This part of the data set asks which of 8 crystals of three elements has a minimum direct gap of 2.39 eV, within 0.10 eV. The minimum direct gap is calculated for one candidate at a time with LDA in FLEUR MaX-R8.1. All crystal structures in this set come from an earlier relaxation with r2SCAN+rVV10.

The table below lists the mean atomic mass of each candidate, which was known before the search began.

```
candidate  structure  mean atomic mass (u)
SnPbTe2         Amm2                   145
Bi2Te2S         R-3m                   141
SnPBr           P3m1                    77
Ge2OF2          C2/m                    40
Sc2Ge2Te5      P-3m1                    97
HfSnO3           R-3                    69
Pb2TeSe       Pmn2_1                   155
GeBi2Te4         R3m                   143
```

Within crystals of three elements, previous results show an opposite trend between the two properties: as the mean atomic mass increases, the minimum direct gap mostly decreases. The next candidate is chosen with this in mind. First, GeBi2Te4 is calculated. Its minimum direct gap is 0.40 eV. That is below the target. The next candidate therefore has a lower mean atomic mass: SnPBr, at 77 u, which gives 1.04 eV. To bring the result up, the search picks a crystal with a lower mean atomic mass: Ge2OF2 (40 u). It gives 3.22 eV. That is above the target. The next candidate therefore has a higher mean atomic mass: HfSnO3, at 69 u, which gives 3.14 eV. This search did not find a matching crystal in four runs. Its results, read together with the search rule, place the wanted mean atomic mass between 69 u and 77 u. No untried candidate has a mean atomic mass within those bounds. The closest value obtained was 3.14 eV, for HfSnO3.